Goal: an electron affinity of 4.61 eV for PtSe2 (single layer), within 0.01 eV, by choosing the strain along the line at right angles to a shortest lattice vector under uniaxial stress. Method: LDA, run in Quantum ESPRESSO 7.5. Structure relaxation was done separately, with PBEsol. Runs are available only at 0, +1, +2 and +4 %.

The starting point is 0 %. There the value is 4.59 eV. The first run used an extreme setting. Its value is too low. Only settings on one side remain. The next run uses +2 %. It gives 4.64 eV. Draw a straight line through the last two results. It meets the target near +0.8 %. We run the nearest setting, +1 %, and get 4.61 eV. This falls within the tolerance. No further runs are needed.